The aim was to find the pressure for which the density of Al2AsP (Cm) equals 3.162 g/cm³ within 0.010 g/cm³. All runs used GFN1-xTB in tblite. Calculations are available only at the following settings: 0, 1.5, 3 and 6 GPa.

We began at 0 GPa, which yields 3.095 g/cm³. Because pressure raises the density, a value that is too low indicates on which side the target lies. The next run was therefore made at 3 GPa and yielded 3.219 g/cm³. Drawing a straight line through the two most recent runs gives an estimate of about 1.6 GPa. The nearest setting available is 1.5 GPa, which yields 3.159 g/cm³. The tolerance is thus satisfied, and the search terminates after three runs.

The complete set of runs is given in the following table, ordered as they were performed.

```
pressure (GPa)	density (g/cm³)
0	3.095
3	3.219
1.5	3.159
```